The question here is what pressure brings the elastic constant C13 of ZrNi2Si2 (I4/mmm) to 169 GPa, within 1 GPa. Runs with PBEsol in VASP are used to find it. The settings covered by the runs are 0, 2.5, 5 and 7.5 GPa. No other settings can be checked with this data.

The first run, at 0 GPa, gives 150 GPa.

The search started at one end of the available settings. That first value is too low, so the remaining candidates all lie on one side, and 5 GPa comes next. Its result is 169 GPa. This is within the tolerance, and the search ends after two runs.